## Biaxial strain in the (0001) plane needed for a target mean nearest-neighbour distance of WSi3C4 (P3m1)

This search varies the biaxial strain in the (0001) plane for WSi3C4 (P3m1). The target mean nearest-neighbour distance is 1.9235 Å, within 0.0002 Å. Each run is a calculation with r2SCAN in VASP. The available settings are 0, +0.75, +1.5 and +2.25 %. No other setting can be run.

First run at +2.25 %. Result: 1.9241 Å.

The value so far is too high. Since stretching a crystal usually moves its atoms apart, the next setting is +0.75 %. It gives 1.9203 Å.

The target lies between the results at +0.75 % and +2.25 %. The next run is at +1.5 %, between them. It gives 1.9235 Å.

This is close enough. The search stops.

The runs are collected in the table below. The order is that of execution.

| strain (%) | mean nearest-neighbour distance (Å) |
|---|---|
| 2.25 | 1.9241 |
| 0.75 | 1.9203 |
| 1.5 | 1.9235 |